15 films that contain carbon are candidates. Target ionisation energy: 4.320 eV, within 0.100 eV. Each is calculated in turn with PBE in VASP.

Earlier calculations give the band gap of each candidate:

```
candidate,crystal structure,film,band gap (eV)
Si2GeSnC2(11-20),P3m1,7.1 Å,0.1
GeSiC2(110),I-42d,"6.4 Å, H-capped",2.6
HfSiC2(11-20),R3m,6.6 Å,0.8
Cs2PdC2(11-20),P-3m1,5.7 Å,0.8
Si2CN4(100),Aea2,8.3 Å,3.6
Si3C(11-20),R3m,3.4 Å,0.8
TiSiC2(11-20),P3m1,8.1 Å,1.0
Si2GeC(100),Pmn2_1,6.9 Å,0.4
SiPbC2(11-20),R3m,6.8 Å,0.2
AlAuC2N4(010),C2/m,7.9 Å,2.3
CO2(100),P4_12_12,10.2 Å,5.1
SiGe2C3(010),Cm,9.6 Å,0.2
Si3GeC2(100),Imm2,6.5 Å,0.4
BaMgC2O6(11-20),R-3m,5.1 Å,3.9
KCaCO3F(11-20),P-6m2,10.3 Å,4.0
```

For films that contain carbon, earlier results link a larger band gap mostly to a higher ionisation energy, which guides the next choice. Run 1 is Si2CN4(100), with ionisation energy at 6.505 eV. This is too high, so a crystal with a smaller band gap is taken next: TiSiC2(11-20), whose band gap is 1.0 eV. It gives 4.325 eV. It is within tolerance, so this is the crystal sought.